This memo tracks a search on TiSnS4 (P-3m1). The biaxial strain in the (0001) plane is varied until the strain normal to the plane is 0.817 % within 0.200 %. All runs use PBE+D3(BJ) in VASP 6.6.1. Runs are possible at -2.4, -1.2, +1.2 and +2.4 % only.

At +1.2 %, the first calculation gives −0.765 %. It is known that a crystal that is stretched in a plane usually gets thinner across it. The value is too low, so −1.2 % is the next setting. It gives 0.746 %. The target was 0.817 %. This result is within the tolerance, so the search stops.